Adjusting biaxial strain in the (11-20) plane to set the minimum direct gap of SiC (P3m1)

Objective: find the biaxial strain in the (11-20) plane at which the minimum direct gap of SiC (P3m1) reaches 3.00 eV within 0.01 eV. Each run is a GFN1-xTB calculation in tblite. Structures used in these calculations had been relaxed with r2SCAN. Runs are available only at the following settings: 0, +0.75, +1.5 and +2.25 %.

The first run is made at 0 % and gives 3.06 eV. First run: boundary setting, value too high. Consequently only one direction is open. The next run, with +0.75 %, returns 3.03 eV. A straight line through the two most recent results crosses the target at approximately +1.50 %. Calculated at +1.5 %: 3.00 eV. The search is terminated: the tolerance is satisfied after three runs.